**Choosing pressure to set the density of Si5Ge (P3m1)**

I search for the pressure that brings the density of Si5Ge (P3m1) to 2.931 g/cm³ ± 0.006 g/cm³, calculating with PBE in VASP 6.6.1. I can run calculations only at the following settings: 0, 1, 2, 3 and 4 GPa.

I start at 3 GPa and obtain 2.916 g/cm³. My current result is too low, and pressure raises the density. I therefore chose 4 GPa and obtained 2.945 g/cm³. I found no setting that works. The target of 2.931 g/cm³ lies between the results for 3 GPa and 4 GPa, which are neighbours in the list, yet both miss the tolerance. Closest: 4 GPa, with 2.945 g/cm³. Linear interpolation puts the target near 3.5 GPa.